Calculations with PBEsol in the unnamed plane-wave code determine the biaxial strain in the (001) plane at which the electronic permittivity of SiO2 (P4_12_12) comes to 2.229, within 0.005. The available settings are limited to -1.5, -0.75, 0, +0.75 and +1.5 %.

The run at 0 % comes first and gives 2.271. This is too high, and one run does not show which way to go. A second run at −0.75 % gives 2.295.

A linear estimate from the last two results puts the target near +1.31 %. The closest setting is +1.5 %, which gives 2.227. The target of 2.229 is met within the tolerance, and the search is complete.

The complete sequence of runs is given in the following table.

| strain (%) | electronic relative permittivity |
|---|---|
| 0 | 2.271 |
| −0.75 | 2.295 |
| 1.5 | 2.227 |